To find a crystal with an effective hole mass of 3.9 mₑ (within 0.1 mₑ) among 9 crystals of three elements, I ran r2SCAN calculations in GPAW, one candidate after another. Bear in mind that the structures were relaxed with a different method, PBE, before these runs. Here are the band gaps of the candidates, as known from previous calculations:

| candidate | structure | band gap (eV) |
|---|---|---|
| Al4GaP5 | I-4 | 1.97 |
| Al5BN6 | R3 | 4.95 |
| Al6As5P | P31m | 2.14 |
| TiSiO4 | I4_1md | 2.04 |
| LiAsSe2 | Cc | 0.81 |
| LuGaO3 | R32 | 3.32 |
| GeCO4 | C2 | 4.52 |
| Al3As2P | P3m1 | 1.76 |
| Al6AsP5 | P31m | 2.26 |

Among crystals of three elements, a larger band gap usually goes with a larger effective hole mass, at least in earlier results. That steered which candidates I picked.

First up was Al4GaP5, at 0.3 mₑ. That is too low, so the next candidate had a larger band gap: GeCO4, at 4.52 eV. It gave 3.9 mₑ. So this is the crystal in question, and the search ended after two runs.